My question here is simple: what thickness of a film with (11-20) faces brings the electron affinity of AlBN2 (P3m1) to 2.6 eV, give or take 0.1 eV? To find out, I ran HSE06 calculations in VASP 6.6.1. The structures themselves come from an earlier relaxation with PBEsol. I could only run the calculations at 4.3, 5.7, 7.1 and 8.6 Å, so the answer has to come from those settings.

At 5.7 Å, the result is 2.4 eV. The value is below the target. With only one point I cannot yet tell the direction, so my second run is at 8.6 Å, giving 2.1 eV. Since that went the wrong way, I switched to 4.3 Å on the other side, which gives 2.6 eV. That result lies within the tolerance, so three runs were all it took.